Calculations with PBEsol+D3 in SIESTA are carried out on 10 crystals that contain selenium, one at a time, to find one with a band gap of 0.906 eV, within 0.030 eV. Prior to these calculations, all structures were relaxed with r2SCAN+D3(BJ).

The following table lists the candidates and their known mean atomic mass.

| candidate | mean atomic mass (u) |
|---|---|
| GaSe (P-6m2) | 74.35 |
| SnSeS (C2/m) | 76.58 |
| GaIn3TeSe3 (Pm) | 97.34 |
| GaInSe2 (Cm) | 85.62 |
| Ga4Se3S (Cm) | 68.48 |
| Ga7InSe8 (Cm) | 77.17 |
| InSe (P-6m2) | 96.90 |
| SeC2S2N2 (Pnma) | 27.88 |
| Sn2Se3S (Cm) | 84.40 |
| GaIn7Se8 (Cm) | 94.08 |

Earlier results for crystals that contain selenium show that those with a higher mean atomic mass mostly have a smaller band gap. This relation is used to guide the choice of candidates. The first calculation is carried out for GaInSe2 and yields a band gap of 0.563 eV. The value lies below the target. The search therefore moves to GaSe, whose mean atomic mass of 74.35 u is lower, and obtains 0.947 eV. The straight line through the two latest results reaches the target at a mean atomic mass near 75.55 u. SnSeS, whose mean atomic mass of 76.58 u is the closest among those left, gives 0.902 eV. This crystal meets the criterion, and no further candidates need to be examined.